The aim is to find the shear strain between [0001] and [11-20] at which the mean nearest-neighbour distance of AuSn (NiAs type) comes to 2.8393 Å, within 0.0010 Å, using optB86b-vdW calculations in VASP 6.6.1. The accessible settings are limited to 0, +1.5, +3 and +4.5 %, and no intermediate values can be run.

At 0 %, the first run gives 2.8467 Å. With the first run at the end of the available range and its result too high, all remaining candidates lie on one side. +1.5 % is tried next and gives 2.8389 Å. That result lies within the tolerance, so the search stops here after two runs. By interpolation, the setting for exactly 2.8393 Å is about +1.42 %.